# Picking a crystal by mean nearest-neighbour distance from among crystals of space group F-43m

The question here is which of 14 crystals of space group F-43m has a mean nearest-neighbour distance of 2.9529 Å, within 0.0500 Å. We calculate the mean nearest-neighbour distance one candidate at a time with PBE in SIESTA.

To guide the choice we have the mean atomic mass for all candidates, as listed here.

```
candidate  mean atomic mass (u)
Li2AgBi                   82.68
Li2GaPd                   47.51
AlCuAgPt                  98.37
Li2CuSb                   49.80
YTaMo4                   108.94
Zn2HgSn                  112.52
Cr4CdFeS8                 45.19
CaTaVO6                   40.88
MnCoIrSi                  83.54
BaCaFeH6                  26.59
Zn4GaRe                   86.24
BaMgFeH6                  24.84
BaCdFeH6                  34.63
BaAlCuH6                  25.99
```

Earlier results give a useful rule for crystals of space group F-43m: where the mean atomic mass is higher, the mean nearest-neighbour distance is mostly larger as well. We let this guide the choice.

1. Starting with BaAlCuH6, the mean nearest-neighbour distance is 1.9474 Å.
2. With the value below the target, AlCuAgPt is tried next for its higher mean atomic mass of 98.37 u. The result is 2.6989 Å.
3. As the result falls short of the target, Zn2HgSn, with a higher mean atomic mass of 112.52 u, is calculated next and gives 2.9888 Å.

That settles it: this is the crystal we were looking for, found after three runs.